The question here is simple: which biaxial strain in the (0001) plane gives CaMg2Sb2 (P-3m1) a density of 4.064 g/cm³, to within 0.004 g/cm³? We answer it step by step with PBEsol calculations in GPAW 26.7.0. Runs are possible at -1.5, -1, -0.5 and 0 %, and at no other settings in between or beyond these.

At 0 %, the first run comes out at 3.983 g/cm³.

So far the value is too low. Since stretching a crystal usually lowers its density, the next setting to try is -0.5 %, which gives 4.010 g/cm³.

Fitting a straight line to the last two runs puts the target at about -1.50 %. Running at the nearest available setting, -1.5 %, we obtain 4.064 g/cm³.

This is within the tolerance, so the search ends here.